Goal: find the biaxial strain in the (10-10) plane that brings the strain normal to the plane of KIn9CoNi (P-6m2) to 1.01 %, give or take 0.20 %. Method: PBEsol, code: VASP 6.6.1. The setup allows runs at -2.4, -1.2, +1.2 and +2.4 % and at nothing in between.

We start at -2.4 % and get 2.06 %. Our last value was too high, and since a crystal that is stretched in a plane usually gets thinner across it, we know where to look next. The run at -1.2 % gives 0.97 %. This is within the tolerance, and the search is complete after two runs.